The aim is to find the share of Si replaced by Ge that brings the lattice parameter c of TaSi2 (P6_222) to 6.71 Å, to within 0.01 Å. Calculations use PBEsol in GPAW. Only the settings 0, 16.7, 66.7, 83.3 and 100 % are available for runs.

The first run, at 0 %, gives 6.56 Å. Because the first run already sat at one end of the range and came out too low, the search can only move to one side. With 66.7 %, the result is 6.68 Å.

Next, a linear estimate: about 83 %. The nearest available setting is 83.3 %, and it gives 6.71 Å. Target reached: 83.3 % gives 6.71 Å, using three runs in total.